## Target ionisation energy among films with (100) faces

We look among 13 films with (100) faces for an ionisation energy of 5.7 eV within 0.1 eV, calculating one candidate after another with r2SCAN+rVV10 in VASP 6.6.1. Before these calculations, the structures were relaxed using r2SCAN.

Known band gaps of the candidates, from earlier calculations:

\begin{tabular}{lrrr}
\hline
candidate & crystal structure & film & band gap (eV) \\
\hline
ZrO2(100) & P4\_2/nmc & 3.6 Å & 4.0 \\
TiO2(100) & rutile & 9.2 Å & 2.8 \\
Al2O3(100) & C2/m & 22.9 Å & 5.2 \\
TlS(100) & I4/mcm & 3.8 Å & 1.4 \\
SiC(100) & Pmma & 9.0 Å & 0.3 \\
Cd2TeSe(100) & Pmn2\_1 & 6.7 Å & 1.8 \\
Bi2O3(100) & P2\_1/c & 10.8 Å & 2.8 \\
Sn4PbSe5(100) & I4/mmm & 4.2 Å & 1.4 \\
SiGe2(100) & Imma & 7.9 Å, H-capped & 1.4 \\
SiGe3(100) & C2/m & 19.5 Å, H-capped & 0.9 \\
SnPb2Se3(100) & I4/mmm & 4.3 Å & 1.6 \\
Ga2AsN(100) & Pmn2\_1 & 7.1 Å & 1.5 \\
ThSeO(100) & P4/nmm & 4.0 Å & 3.2 \\
\hline
\end{tabular}

Among films with (100) faces, a larger band gap has mostly gone with a higher ionisation energy in earlier results, and the choice follows this.

Start with SiC(100): 4.5 eV. Below the target, so a larger band gap is needed: Cd2TeSe(100), at 1.8 eV, gives 5.7 eV. This is the crystal sought. The search took two runs.